### Biaxial strain in the (001) plane and the in-plane stress of NiCu3Ag2Sn2 (Amm2)

Task: find the biaxial strain in the (001) plane at which NiCu3Ag2Sn2 (Amm2) has an in-plane stress of −3.5 GPa (tolerance 0.3 GPa). Method: PBEsol, in VASP. Only the settings -2, -1, +1 and +2 % are available for calculation.

Run 1 (−1 %): −1.6 GPa.

The value is too high. Given that more stretching needs more tensile stress, the appropriate next setting is −2 %. The run with −2 % gives −3.3 GPa. The target is −3.5 GPa, and this result is within the tolerance. Total: two runs.